The question for this part of the work was at what biaxial strain in the (001) plane the mean nearest-neighbour distance of AlInPt (half-Heusler) comes to 2.695 Å, within 0.002 Å. We answered it with PBEsol calculations in VASP. Only the settings 0, +1.2, +2.4 and +3.6 % were available for runs, and no values between them have been computed.

We began at 0 % and obtained 2.666 Å. Since stretching a crystal usually moves its atoms apart, and the value found so far was too low, the search shifted to +2.4 %, where the result was 2.684 Å. From a linear estimate based on the last two runs we expected the target at about +3.9 %, so we ran at +3.6 %, the closest setting available, and obtained 2.696 Å. That is close enough to the target of 2.695 Å, and no further runs were needed.